Calculations with PBE in VASP were used to find the pressure at which the lattice parameter a of Ni4SiGe3 (Pm) came to 5.3165 Å, to within 0.0030 Å. Runs were available for 0, 1.5, 3 and 6 GPa, and only for these.

Starting at 0 GPa, the calculation returned 5.3474 Å. The result up to this point was too high, and pressure usually shortens the lattice parameters. The search accordingly moved to 1.5 GPa, where the value was 5.3317 Å. A linear estimate from the last two runs put the target at about 3.0 GPa. The run was made at 3 GPa, the closest setting available, and gave 5.3151 Å. The result lay within the tolerance of the target, so no further runs were made.